We look for the strain along [001] under uniaxial stress that brings the mean nearest-neighbour distance of BaSrTi2O6 (Fm-3m) to 2.1449 Å, within 0.0010 Å, using CHGNet 0.3.0 calculations in the chgnet package. Only the settings -3, -2, -1 and 0 % are available for calculation.

At -1 %, the calculation returns 2.1528 Å.

The current value is too high. It is known that stretching a crystal usually moves its atoms apart, so the search shifts to -2 % and finds 2.1455 Å. This result lies close enough to the target of 2.1449 Å, and the search ends after two runs.